## Screening crystals of space group R3m for a target effective hole mass

Aim: a crystal among 13 crystals of space group R3m with an effective hole mass of 0.23 mₑ, within 0.02 mₑ. Method: LDA in SIESTA, one candidate at a time.

Known values of the band gap, from earlier calculations, for each candidate:

```
candidate     band gap (eV)
Al4TeSe2S               0.6
Al5Ga2Sb2As5            0.3
NaBiPI                  1.0
B2CS                    0.8
Ga3In2N5                0.5
Ga4InAsP4               0.8
Mg3BeHg3S7              0.7
Sc2Te2Se                0.3
Mg2ZnBeTe4              1.9
Al5As3P2                1.3
Mg4CdSe2S3              2.2
Zn2Cd2Te3Se             0.6
Mg5SeS4                 2.7
```

Among crystals of space group R3m, a larger band gap has mostly gone with a larger effective hole mass in earlier results. I let this guide my choice. Run 1: Al4TeSe2S, with an effective hole mass of 0.30 mₑ. The last value is too high. I continue with Al5Ga2Sb2As5, whose band gap of 0.3 eV is smaller, and get 0.18 mₑ. I estimate with a straight line through the last two results that the target lies at a band gap of about 0.4 eV. The nearest remaining candidate, Ga3In2N5 (0.5 eV), gives 0.23 mₑ. This is the crystal sought. The search is complete.